At which biaxial strain in the (001) plane does the minimum optical phonon frequency of MgZnO2 (P-4m2) come to 179.3 cm⁻¹, within 0.8 cm⁻¹? Calculations with LDA in VASP answer this. Only the settings -3, -2, -1 and 0 % can be used for the calculations.

We start at -3 %, which gives 168.6 cm⁻¹. The starting setting sat at the edge of what is available, and the value it produced is too low. That leaves only settings on one side. Running -1 % next gives 179.1 cm⁻¹. That is within the accepted range of the target, so the search finishes here.